Selecting among crystals of two elements by effective electron mass

Among 14 crystals of two elements, one is sought whose effective electron mass is 0.612 mₑ, within 0.030 mₑ. Each candidate is calculated in turn, using r2SCAN+D3(BJ) in the unnamed plane-wave code.

The following table collects known values. It lists the band gap of each candidate, as found in earlier calculations.

```
candidate	band gap (eV)
SiS2 (Ibam)	3.129
NbBr5 (I4/m)	1.285
BiBr (C2/m)	0.871
BiCl (C2/m)	0.742
SiF4 (C2/c)	8.909
ZnP2 (Pna2_1)	1.637
In2O3 (R-3c)	1.850
Ga2Se5 (C2/m)	1.426
TeSe11 (C2)	0.970
WSe2 (P6_3/mmc)	1.119
NbCl5 (I4/m)	1.957
PtS2 (CdI2 type)	0.763
MgCl2 (CdI2 type)	6.422
GeS2 (Ibam)	2.219
```

Earlier work on crystals of two elements gives a rule. A larger band gap mostly means a larger effective electron mass. The search follows this rule.

The first candidate is In2O3. Its effective electron mass comes out as 0.191 mₑ. The result is too low. The next candidate is SiS2, with a larger band gap of 3.129 eV. It gives 0.869 mₑ. A straight line through the last two results puts the target at a band gap of about 2.644 eV. Of the candidates left, GeS2 comes nearest, at 2.219 eV. It gives 0.638 mₑ. The value is close enough to 0.612 mₑ. This crystal is therefore the answer.